Which of 12 crystals that contain silicon has a refractive index of 1.900, within 0.080? You calculate the refractive index for one candidate at a time with r2SCAN in the unnamed code. Previous calculations supply the band gap of all candidates, listed below.

\begin{tabular}{lr}
\hline
candidate & band gap (eV) \\
\hline
Zr2SiGeO8 (I-4m2) & 5.24 \\
Si3Ge3N8 (Pm) & 3.87 \\
ZrSiC2 (R3m) & 1.28 \\
La2MgSiO6 (R-3) & 4.45 \\
VCoSi (half-Heusler) & 0.81 \\
Si3SnC4 (P-43m) & 2.05 \\
Zn2SiGeP4 (I-4) & 1.39 \\
Ge2SiN4 (Cc) & 3.17 \\
SiO2 (P4\_12\_12) & 6.34 \\
SiSnC2 (P3m1) & 1.98 \\
MgCu2SiSe2S2 (Fmm2) & 1.67 \\
Cs2SiF6 (Fm-3m) & 8.09 \\
\hline
\end{tabular}

Earlier results for crystals that contain silicon show that a larger band gap mostly goes with a lower refractive index. We use this to choose the next candidate.

La2MgSiO6 comes first, with a refractive index of 2.089.

To bring the value down, you take Zr2SiGeO8, with a larger band gap (5.24 eV), and obtain 2.003.

Joining the last two results by a straight line, you expect the target at a band gap of about 6.19 eV. You pick SiO2, at 6.34 eV, and get 1.483.

None of the untried candidates has a band gap between 5.24 eV and 6.34 eV, the range that the results and the search rule point to. The search therefore ends without a match after three runs. The closest value comes from Zr2SiGeO8: 2.003.